We look for the pressure that gives EuCO3 (R3m) a density of 5.57 g/cm³, within 0.06 g/cm³. Each run is a PET-OMat-S calculation in UPET. Runs were possible at a fixed set of settings only. These were 0, 3, 6 and 12 GPa.

The search begins at 0 GPa, with a result of 5.21 g/cm³. The current value is too low. Here the physics helps, since pressure raises the density. The next setting is therefore 6 GPa. It gives 5.88 g/cm³.

A linear estimate from the last two results points to about 3.2 GPa. We run the closest setting, 3 GPa, and get 5.58 g/cm³. That is within the tolerance, and the search ends.

All of these runs are collected in the table below. They appear in the order they were made.

```
pressure (GPa),density (g/cm³)
0,5.21
6,5.88
3,5.58
```